## Finding a crystal with a set density of states near the Fermi level among crystals that contain tungsten

This search covers 8 crystals that contain tungsten and looks for a density of states near the Fermi level of 0.453 states/eV per atom within 0.020 states/eV per atom, using PW91 as implemented in ABINIT 10.8.3 for one candidate after another.

The table below lists the mean atomic mass of each candidate, which is already known.

| candidate | structure | mean atomic mass (u) |
|---|---|---|
| TiW | CsCl type | 115.85 |
| WN | rock salt | 98.92 |
| WN | zinc blende | 98.92 |
| WP | WC type | 107.41 |
| TiWSi2 | P-6m2 | 71.97 |
| WSiC2 | R3m | 58.99 |
| WN | wurtzite | 98.92 |
| WN | WC type | 98.92 |

Earlier results tell us that for crystals that contain tungsten, the density of states near the Fermi level is mostly higher when the mean atomic mass is higher. That guides the choice here. We begin with WSiC2 and obtain 0.393 states/eV per atom. The result is below the target. We move to a higher mean atomic mass and pick TiWSi2 (71.97 u), which gives 0.456 states/eV per atom. That is within the tolerance, so this is the crystal we were looking for.